We search 15 crystals that contain zirconium for an elastic constant C12 of 77.37 GPa. The tolerance is 7.00 GPa. Candidates are calculated one at a time with PET-OMat-S in UPET.

The following table lists the mean nearest-neighbour distance of the candidates. All values come from earlier calculations.

| candidate | structure | mean nearest-neighbour distance (Å) |
|---|---|---|
| ZrTaSiC | R3m | 2.3502 |
| Zr6ZnNi | Pm-3 | 2.7765 |
| Zr2NbCN2 | I4mm | 2.2476 |
| ZrNb2CN2 | I4/mmm | 2.2102 |
| BaZrGa6 | P4/mmm | 2.9896 |
| Zr3Hf2Pb | P-6m2 | 3.1421 |
| ZrWTe8 | P422 | 2.8768 |
| ZrVSiC | R3m | 2.2580 |
| Zr4CN3 | Pm-3m | 2.3119 |
| ZrTiSi | P-62m | 2.6738 |
| Zr3Hf2NbN6 | P3m1 | 2.2646 |
| ZrH2 | I4/mmm | 2.0839 |
| ZrCo6Si2Ge4 | P-6m2 | 2.4190 |
| ZrHf2CN2 | P-3m1 | 2.2946 |
| ZrTaNb2N4 | P4mm | 2.2270 |

We know something from earlier results. In crystals that contain zirconium, the elastic constant C12 is mostly lower when the mean nearest-neighbour distance is larger. The search uses this.

We start with ZrTaSiC. The result is 118.23 GPa. Above the target, so we move to a larger mean nearest-neighbour distance. ZrCo6Si2Ge4 (2.4190 Å) yields 96.38 GPa. The result is too high. ZrTiSi has a larger mean nearest-neighbour distance, namely 2.6738 Å. It comes out at 80.80 GPa. That crystal meets the target of 77.37 GPa. The search ends after three runs.